Among 10 crystals of four elements, one with an effective hole mass of 1.429 mₑ (tolerance 0.090 mₑ) is sought. Each candidate is calculated separately, RPBE in GPAW. Structures were relaxed beforehand with PBEsol. Each candidate's minimum direct gap is already known from earlier calculations, as listed below.

```json
[
  {"candidate": "LiIn3As2Se2 (P-4m2)", "minimum direct gap (eV)": 0.5},
  {"candidate": "AlInAsN3 (P2_1)", "minimum direct gap (eV)": 1.5},
  {"candidate": "SiGe2SnO8 (P2/m)", "minimum direct gap (eV)": 1.8},
  {"candidate": "LuYSi2O7 (C2)", "minimum direct gap (eV)": 5.2},
  {"candidate": "ScAlBi2O6 (P-6m2)", "minimum direct gap (eV)": 1.7},
  {"candidate": "Si2As3PO14 (P1)", "minimum direct gap (eV)": 2.7},
  {"candidate": "Sc2AlGaO6 (P-6m2)", "minimum direct gap (eV)": 3.5},
  {"candidate": "LiInH2F2 (R3m)", "minimum direct gap (eV)": 3.0},
  {"candidate": "Ga2InAsP2 (P3m1)", "minimum direct gap (eV)": 0.9},
  {"candidate": "MgPb2SeS2 (P-3m1)", "minimum direct gap (eV)": 1.0}
]
```

The choice of candidates follows a trend seen earlier for crystals of four elements. Those with a larger minimum direct gap mostly have a larger effective hole mass.

Si2As3PO14 is calculated first and gives 2.439 mₑ. To bring the value down, Ga2InAsP2 is chosen for its smaller minimum direct gap (0.9 eV). Result: 0.150 mₑ. Linear estimate: target near minimum direct gap 1.9 eV. SiGe2SnO8, at 1.8 eV, is closest among those left and gives 1.460 mₑ. This crystal matches the target within the tolerance, which ends the search after three runs.